## A screen of crystals that contain tantalum by volume per atom

The candidates are 14 crystals that contain tantalum, and the target is a volume per atom of 16.191 Å³, within 0.300 Å³. Calculations with r2SCAN in GPAW 26.7.0 treat them one at a time.

For all candidates, the mean atomic mass is available beforehand:

```
candidate   structure  mean atomic mass (u)
Ta2O5          I4/mmm                 63.13
Ti3TaSi3Ge         Pm                 60.18
ZrTaZnPt         P4mm                133.16
Ta2NbN3          P3m1                 82.80
TaVO4          I4_1md                 49.31
TaWSiC            R3m                101.22
Ta2CuRu        P4/mmm                131.63
TaNbMo2P4        Amm2                 73.71
CsTaTe3      P6_3/mmc                139.33
Ta2O5              Cm                 63.13
TaVFe2O8         Amm2                 39.30
TaMo3            R-3m                117.20
Ta2VOs        Heusler                150.77
TiTa2Ru3       P4/mmm                118.83
```

The choice is guided by earlier results for crystals that contain tantalum: in these, a higher mean atomic mass mostly comes with a larger volume per atom.

The search opens with TaNbMo2P4, at 15.184 Å³. With the result below the target, the search moves to a higher mean atomic mass and takes Ta2NbN3 (82.80 u), which gives 12.979 Å³. The result for Ta2NbN3 moved away from the target, against the rule of thumb, so the mean atomic mass is not all that matters. The search continues. A value that is too low calls for a higher mean atomic mass, so TaWSiC, whose mean atomic mass is 101.22 u, is calculated next, giving 13.525 Å³. Since the result falls short of the target, the next choice is TaMo3, whose mean atomic mass of 117.20 u is higher. It yields 16.194 Å³. With this result the crystal sought is found, and no further candidates are examined.